For RhRu (C2/m), the biaxial strain in the (100) plane required to bring the in-plane stress to −9.13 GPa, within 1.00 GPa, was established by a series of PBE calculations with VASP. The available settings are restricted to -1.6, -0.8, +0.8 and +1.6 %.

The search was started at −0.8 %, where −5.51 GPa was found.

The value obtained so far was too high. Since more stretching needs more tensile stress, the search moved to −1.6 %, which gave −11.56 GPa.

No setting was found that meets the tolerance. The results for −1.6 % and −0.8 %, two neighbouring settings, lie on either side of −9.13 GPa. With −11.56 GPa, −1.6 % comes closest. Interpolating linearly between the two results gives an estimate of about −1.28 %.